Which of 11 films that contain niobium has a density of states near the Fermi level of 0.39 states/eV per atom, to within 0.03 states/eV per atom? The density of states near the Fermi level is obtained candidate by candidate from r2SCAN calculations in the unnamed plane-wave code. From earlier calculations, the candidates have the following values of mean nearest-neighbour distance.

| candidate | crystal structure | film | mean nearest-neighbour distance (Å) |
|---|---|---|---|
| Nb2Mo3(110) | C2/m | 12.7 Å | 2.6780 |
| TaNb2N3(11-20) | P-6m2 | 7.3 Å | 2.1363 |
| Ta3NbWC5(100) | – | 9 Å, W at the surface | 2.0835 |
| ScNbSi2(010) | Pmc2_1 | 5.2 Å | 2.5216 |
| TiNbC2(110) | P4/mmm | 4.4 Å | 2.1279 |
| TiNbSiGe(010) | Cm | 7.2 Å | 2.5825 |
| TiNb2Mo3(110) | P4/mmm | 4.5 Å | 2.6043 |
| TaNb3Ru4(010) | – | 12 Å, Nb at the surface | 2.6287 |
| NbW8(100) | I4/mmm | 9.5 Å | 2.6510 |
| Nb8Ru(101) | I4/mmm | 9.2 Å | 2.6542 |
| Ti5Nb(010) | Cm | 7.1 Å | 2.7292 |

For films that contain niobium, previous results show a higher density of states near the Fermi level in most cases where the mean nearest-neighbour distance is larger. This relation directs the search.

1. For the first candidate, Ti5Nb(010), the calculation gives 1.09 states/eV per atom.
2. A result above the target calls for a crystal with a smaller mean nearest-neighbour distance. The next candidate, TaNb2N3(11-20) (2.1363 Å), gives 0.50 states/eV per atom.
3. This is too high, so a crystal with a smaller mean nearest-neighbour distance is taken next: Ta3NbWC5(100), whose mean nearest-neighbour distance is 2.0835 Å. It gives 0.38 states/eV per atom.

This crystal is therefore the one sought, and the search ends.